I ask which of 11 crystals of space group P3m1 has a minimum optical phonon frequency of 21.60 cm⁻¹, within 5.00 cm⁻¹, and calculate the minimum optical phonon frequency for one candidate at a time with PET-OMAD-S in UPET. The bulk modulus of each candidate is known from earlier calculations and is listed below.

```
candidate    bulk modulus (GPa)
Si5Ge3PbC3                  100
MgZn2Se3                     56
Ga2In4As3N3                  80
ZrHf2CN2                    239
Si3Ge3SnC                    85
ScIn2N3                     135
Ti2NbCN2                    264
Ga2InSbN2                    83
GaBN2                       241
Ta4VWC6                     311
GaInBi2                      36
```

I choose candidates with the help of earlier results for crystals of space group P3m1: in these, the bulk modulus and the minimum optical phonon frequency mostly rise together, so a higher bulk modulus points to a higher minimum optical phonon frequency. For MgZn2Se3, the first candidate, the result is 44.35 cm⁻¹. That is too high, so I turn to a crystal with a lower bulk modulus: GaInBi2, whose bulk modulus is 36 GPa. It gives 21.86 cm⁻¹. So this is the crystal the search was meant to find.